Search among crystals of space group P-3m1 that contain silicon for a set elastic constant C33

Search among 11 crystals of space group P-3m1 that contain silicon for an elastic constant C33 of 336 GPa, tolerance 10 GPa. Method: PET-OMat-S in UPET 0.3.1, one candidate per run. The table lists the formation energy for each candidate, from earlier calculations.

| candidate | formation energy (eV/atom) |
|---|---|
| Ba2CaSi6 | -0.3341 |
| CoNi3Si2 | -0.4727 |
| Co2PtSi6 | -0.4528 |
| SrTi2Si2 | -0.1987 |
| CoRu2Si6 | -0.3315 |
| Zr5TaSi2C4 | -0.8258 |
| Hf5TaSi2C4 | -0.8585 |
| Ti5TaSi2C4 | -0.8474 |
| Ba2SrSi6 | -0.3403 |
| NiPt2Si6 | -0.3810 |
| Ni7IrSi4 | -0.4963 |

Earlier results for crystals of space group P-3m1 that contain silicon show that a higher formation energy mostly goes with a lower elastic constant C33. This guides the choice.

The first run is on Co2PtSi6. It gives 206 GPa. Below target. Next candidate: Zr5TaSi2C4, whose formation energy is lower at -0.8258 eV/atom. Result: 284 GPa. The value falls short. A crystal with a lower formation energy should help. Hf5TaSi2C4, at -0.8585 eV/atom, gives 341 GPa. This crystal fits the target 336 GPa. The search ends here, after three runs.